We seek the thickness of a film with (0001) faces that brings the band gap of SiO2 (P3_221) to 3.668 eV, within 0.010 eV, using PBE+D3 calculations in Quantum ESPRESSO 7.5. Structural relaxation was done separately, with PBE. The admissible settings are 7.4, 11, 14.7 and 18.4 Å, and no others.

Starting at 11 Å: 3.596 eV. Below the target, with no direction known from a single run. Run 2, at 14.7 Å: 3.647 eV. Since the last step did not go far enough, the next run is further on, at 18.4 Å. Result: 3.674 eV. This is within the tolerance, and the search ends.